# Target volume per atom for AlIn2Sb2As (P3m1), varying the biaxial strain in the (0001) plane

This search looks for the biaxial strain in the (0001) plane that brings the volume per atom of AlIn2Sb2As (P3m1) to 31.509 Å³, within 0.060 Å³, using PBEsol in VASP. Calculations are available at 0, +1, +2 and +3 % and at no other settings.

Starting at 0 %: 30.693 Å³. Next run: +2 %, chosen because the value is too low and stretching a crystal usually gives it more volume. It gives 31.548 Å³. Target reached within the tolerance after two runs, so no further runs are needed. Exactly 31.509 Å³ would need about +1.91 %, interpolated between the runs.